The question is which of 9 crystals that contain iron has a volume per atom of 11.19 Å³, within 0.10 Å³. We calculate the volume per atom with PBE in the unnamed plane-wave code, one candidate at a time.

We start with the mean atomic mass, which is known for all of them.

| candidate | structure | mean atomic mass (u) |
|---|---|---|
| FePt3 | Pmmm | 160 |
| GaTlFe2Co4 | R-3m | 78 |
| Ti4CrFe2Pt | R3m | 69 |
| Hf2FeAgO6 | R3 | 62 |
| FeRu | CsCl type | 78 |
| MnFeNi | I4mm | 56 |
| Fe3P | I-4 | 50 |
| AlFe6PN2 | I-42m | 42 |
| ZnFeNiO4 | Imma | 35 |

So for crystals that contain iron, the earlier results suggest a rule: when the mean atomic mass is higher, the volume per atom is mostly larger too. We use that to pick candidates. Let's begin with FePt3. Its volume per atom is 14.94 Å³. The value is above the target, so we move to FeRu, with its lower mean atomic mass of 78 u. It gives 12.93 Å³. Too high. We go to a lower mean atomic mass and take AlFe6PN2, whose mean atomic mass is 42 u. That gives 10.15 Å³. If we draw a straight line through the last two points, the target sits at a mean atomic mass near 55 u. The closest remaining candidate is MnFeNi, at 56 u, which gives 11.23 Å³. That is within the tolerance, so this crystal is the one we were looking for, found after four runs.